Goal: the isotropic strain at which the volume per atom of CdS (wurtzite) reaches 24.31 Å³, within 0.10 Å³. Calculations use LDA in the unnamed plane-wave code. The available settings are 0, +0.6, +1.2, +1.8, +2.4 and +3 %. No others can be run.

The search starts at +3 %, which gives 26.06 Å³. Current value: too high. Since a stretched lattice has more volume per atom, the search moves toward +1.8 %. The run at +1.8 % gives 25.16 Å³. The last two points on a straight line give about +0.67 % for the target. The run goes to +0.6 %, the nearest option, and gives 24.28 Å³. The target was 24.31 Å³. This result is within the tolerance. No further runs are needed.